## Search among crystals with the half-Heusler structure for a target maximum zone-centre phonon frequency without LO shift

Using SevenNet-0 in SevenNet 0.13.0, calculate the maximum zone-centre phonon frequency without LO shift of 13 crystals with the half-Heusler structure one by one until one comes to 337.6 cm⁻¹ within 8.0 cm⁻¹. The candidates and their bulk moduli, known from earlier runs:

| candidate | bulk modulus (GPa) |
|---|---|
| LiMgBi | 32.55 |
| TiAlCu | 107.44 |
| PdPtSi | 179.61 |
| NiGeAs | 114.17 |
| ErAgSn | 72.72 |
| AlInPd | 90.90 |
| TiRhAs | 146.98 |
| LuHgSn | 65.42 |
| ErHgSn | 61.70 |
| VNiSi | 171.00 |
| YRuBi | 84.10 |
| NiPtSi | 183.61 |
| AlCuAg | 95.38 |

Guide for the search: among crystals with the half-Heusler structure, the bulk modulus and the maximum zone-centre phonon frequency without LO shift have mostly risen together in earlier results, a higher bulk modulus going with a higher maximum zone-centre phonon frequency without LO shift.

The first crystal calculated is YRuBi, giving 136.4 cm⁻¹.

Too low, so next a crystal with a higher bulk modulus: PdPtSi (bulk modulus 179.61 GPa), which gives 289.6 cm⁻¹.

Going to a higher bulk modulus because the value is too low: NiPtSi, bulk modulus 183.61 GPa, result 333.0 cm⁻¹.

Match found: this is the crystal that was looked for. Search closed.